The target is a volume per atom of 9.81 Å³ ± 0.01 Å³ for TiWCN (P3m1). The required strain along [0001] under uniaxial stress is found from PBEsol runs in Quantum ESPRESSO. The accessible settings are restricted to -3, -2, -1 and 0 %.

At 0 %, the result is 10.03 Å³. The current value is too high, and stretching a crystal usually gives it more volume. The search therefore moves to -2 %, with 9.88 Å³.

The linear estimate is about -2.9 %. Its nearest available setting, -3 %, returns 9.81 Å³. With this result within tolerance, the search for 9.81 Å³ ends.